**Finding a wanted density of states near the Fermi level among crystals that contain niobium**

This search asks which of 13 crystals that contain niobium has a density of states near the Fermi level of 0.64 states/eV per atom to within 0.02 states/eV per atom. Candidates are calculated one by one with PBEsol, using the unnamed plane-wave code.

From earlier calculations, the candidates have the following volumes per atom.

<table>
<tr><th>candidate</th><th>structure</th><th>volume per atom (Å³)</th></tr>
<tr><td>NbCoSi2</td><td>P4/mmm</td><td>12.9</td></tr>
<tr><td>Nb3Co2Cu</td><td>P4/mmm</td><td>13.9</td></tr>
<tr><td>TiNbCu2</td><td>P-6m2</td><td>14.3</td></tr>
<tr><td>ZrNb3C4</td><td>Cmmm</td><td>11.4</td></tr>
<tr><td>TiNb2Re</td><td>P2/m</td><td>16.2</td></tr>
<tr><td>TiNbPC</td><td>P4/mmm</td><td>12.9</td></tr>
<tr><td>NbPt3</td><td>Cu3Au type</td><td>15.4</td></tr>
<tr><td>NbIrRu2</td><td>P4/mmm</td><td>14.4</td></tr>
<tr><td>TaNbRu3W</td><td>P4mm</td><td>15.3</td></tr>
<tr><td>HfNb2CN2</td><td>I4/mmm</td><td>11.0</td></tr>
<tr><td>NbPtIrRu</td><td>P4mm</td><td>14.9</td></tr>
<tr><td>NbAlWC</td><td>P6_3mc</td><td>13.7</td></tr>
<tr><td>NbGa6W2</td><td>C222</td><td>15.4</td></tr>
</table>

In earlier results for crystals that contain niobium, a larger volume per atom usually came with a higher density of states near the Fermi level. The search makes use of this.

1. First we calculate HfNb2CN2 and obtain 0.40 states/eV per atom.
2. Since the value is too low, we move to NbCoSi2, which has a larger volume per atom (12.9 Å³). The result is 0.65 states/eV per atom.

This is the crystal we were after, which ends the search after two runs.